The task is to find the pressure at which the minimum direct gap of Cu2O (Pn-3m) reaches 0.78 eV, within 0.01 eV. We answer this with MS2 calculations in GPAW. Structure relaxation was done beforehand, using PBEsol. The settings we are able to run are 0, 3, 6 and 9 GPa, and no others.

The first setting is 6 GPa, which gives 0.83 eV. The value is above the target, but from a single run we cannot tell the direction. A second run at 0 GPa gives 0.72 eV. From the last two runs, a linear estimate puts the target at roughly 3.3 GPa. We run at 3 GPa, as close as we can get, and obtain 0.78 eV. The result lies within the tolerance, which completes the search.